The aim is to find the biaxial strain in the (001) plane at which the density of Ga2InSbN2 (Imm2) reaches 6.355 g/cm³, within 0.010 g/cm³. This is determined with MACE-MPA-0 calculations in MACE. Runs are available at -2, -1, 0, +1 and +2 % and at no intermediate or further settings.

At −1 %, the first calculation gives 6.484 g/cm³. Because stretching a crystal usually lowers its density, a value that is too high indicates which side to search. The next setting was +1 %, and the result was 6.349 g/cm³.

This is within the tolerance, so the search ends after two runs. The interpolated setting that gives exactly 6.355 g/cm³ is about +0.91 %.